### Finding a crystal with a set minimum direct gap among crystals of space group P3m1

Among 15 crystals of space group P3m1, one with a minimum direct gap of 0.419 eV is sought. The tolerance is 0.050 eV. Candidates are calculated one after another with PBE in GPAW with local orbitals. Each candidate appears below with its known mean atomic mass.

| candidate | mean atomic mass (u) |
|---|---|
| Mg4Te2SeS | 57.93 |
| Zn4Te2SeS | 78.47 |
| Mg2SeS | 39.91 |
| Cd2TeSe | 107.85 |
| Pb2TeSe | 155.24 |
| MgZn2SeS2 | 49.69 |
| MgCd2SeS2 | 65.37 |
| MgZn5Cd2Se8 | 75.49 |
| MgCdSeS | 61.94 |
| GeSn2Te2Se | 107.37 |
| MgZnSeS | 50.18 |
| MgZn5Cd2Te8 | 99.80 |
| AlIn2As2P | 72.91 |
| MgZn5Cd2S8 | 52.03 |
| MgZnO2 | 30.42 |

Within crystals of space group P3m1, the minimum direct gap is mostly smaller where the mean atomic mass is higher. This rule from earlier results directs the search.

1. A first calculation for MgZn5Cd2Se8 yields a minimum direct gap of 0.872 eV.
2. This result is too high. A crystal with a higher mean atomic mass is therefore next. This is MgZn5Cd2Te8, with a mean atomic mass of 99.80 u. It gives 0.893 eV.
3. The result for MgZn5Cd2Te8 departs from the expected trend. The mean atomic mass does not account for everything. Further candidates follow. Since that is too high, we pick Cd2TeSe, whose mean atomic mass is higher at 107.85 u. Its result is 0.184 eV.
4. The straight line through the last two results points to a mean atomic mass of about 105.18 u. The next candidate is GeSn2Te2Se, at 107.37 u. Its value is 0.414 eV.

This is within the tolerance. This crystal is the one sought.